# Finding the thickness of a film with (001) faces at which ScAs (rock salt) reaches the wanted mean nearest-neighbour distance

Goal: the thickness of a film with (001) faces at which the mean nearest-neighbour distance of ScAs (rock salt) reaches 2.699 Å, within 0.001 Å. Calculations with r2SCAN in the unnamed plane-wave code answer this. Calculations can be run at 8.1, 10.8, 13.5 and 16.2 Å and at no other settings.

The first run, at 8.1 Å, gives 2.690 Å. Result of the first run: too low, at the end of the range of settings. The search therefore continues on the one remaining side, with 10.8 Å, which gives 2.696 Å.

The step helped but fell short, so we go further, to 13.5 Å, which gives 2.700 Å. The target, 2.699 Å, is met within tolerance. Search complete.